### Finding the biaxial strain in the (0001) plane at which WMo3TeS7 (P3m1) reaches a target density

We want a density of 6.43 g/cm³ for WMo3TeS7 (P3m1), within 0.02 g/cm³. The setting to change is the biaxial strain in the (0001) plane. All runs are PBE+D3(BJ) calculations in VASP 6.6.1. We can only run the calculation at -2, -1, 0, +1 and +2 %. No other settings are available.

The first run, at 0 %, gives 6.31 g/cm³. From physics we know that stretching a crystal usually lowers its density. The current value is too low, so we move to -2 %. The result is 6.53 g/cm³. A linear estimate puts the target at about -1.1 %. We choose the nearest setting, -1 %. The run gives 6.42 g/cm³. That is within the tolerance, so the search stops here.